**Setting the band gap of NaLaTi2O6 (P4/mmm) by adjusting the pressure**

The aim is to find the pressure giving NaLaTi2O6 (P4/mmm) a band gap of 1.99 eV, accurate to 0.01 eV. Each run is a PBEsol calculation in Quantum ESPRESSO 7.5. We can run calculations at 0, 2.5, 5, 7.5 and 10 GPa and at no other settings.

The first run, at 0 GPa, gives 1.96 eV.

With the first run at the end of the available range and its result too low, the search can only move one way. Next is 2.5 GPa, which gives 1.99 eV.

That is close enough to the target of 1.99 eV, and the search stops after two runs.